Among 9 crystals of space group P-3m1, one with a longitudinal speed of sound of 3.098 km/s, within 0.080 km/s, is sought. Candidates are calculated one at a time with SevenNet-l3i5 in SevenNet.

Earlier calculations provide the volume per atom of every candidate, listed below.

```
candidate     volume per atom (Å³)
TiMoN2                      10.131
TiV2MoN4                     9.519
ZrMoN2                      11.412
HfMoN2                      11.241
NiRu5                       13.740
CaMg2Bi2                    30.811
Ti2NbN3                     10.074
Hf3Nb3Al6C10                11.653
AlGaCu2O4                   10.771
```

For crystals of space group P-3m1, earlier results link a larger volume per atom mostly to a lower longitudinal speed of sound. The search uses this to choose candidates. First candidate: TiMoN2, giving 7.351 km/s. This is too high, so a crystal with a larger volume per atom comes next: NiRu5, with 13.740 Å³. It gives 5.698 km/s. To bring the value down, CaMg2Bi2 with a larger volume per atom (30.811 Å³) is calculated next: 3.105 km/s. The result is within the tolerance, and this crystal is the one sought.